### In3As2P (Pmm2): finding the biaxial strain in the (001) plane that gives the wanted mean nearest-neighbour distance

This report tracks a search: we vary the biaxial strain in the (001) plane for In3As2P (Pmm2) until its mean nearest-neighbour distance reaches 2.572 Å within 0.001 Å, calculating with PBEsol in the unnamed code. We restrict the search to -2, -1, 0, +1 and +2 %, since the setup allows runs at these settings only.

The first run, at -1 %, gives 2.579 Å.

The current value is too high, and stretching a crystal usually moves its atoms apart. The next run therefore uses -2 % and returns 2.572 Å.

We meet the target of 2.572 Å at -2 %, with 2.572 Å. This takes two runs altogether.